Which of the crystals of space group Fm-3m that contain chlorine has the desired band gap

This section searches 8 crystals of space group Fm-3m that contain chlorine for one with a band gap of 2.795 eV, to within 0.100 eV. Candidates are calculated one at a time with optB88-vdW in CP2K 2026.2. The mean atomic mass of every candidate is already known and is listed in the following table.

| candidate | mean atomic mass (u) |
|---|---|
| Cs2NaInCl6 | 62 |
| Cs2NaYCl6 | 59 |
| Cs2LiBiCl6 | 69 |
| Cs2InAgCl6 | 70 |
| Cs2AgBiCl6 | 80 |
| Cs2NaScCl6 | 55 |
| Cs2NaLaCl6 | 64 |
| Cs2NaAlCl6 | 53 |

For crystals of space group Fm-3m that contain chlorine, it is known from earlier results that the mean atomic mass and the band gap mostly move in opposite directions: those with a higher mean atomic mass tend to have a smaller band gap. This served as a guide in choosing. For Cs2NaScCl6, the first candidate, the band gap is 3.900 eV. This is too high, so a crystal with a higher mean atomic mass is tried next: Cs2NaInCl6, whose mean atomic mass is 62 u. It gives 2.865 eV. With this result the search is complete: this crystal is the one that was looked for, and it took two runs to find it.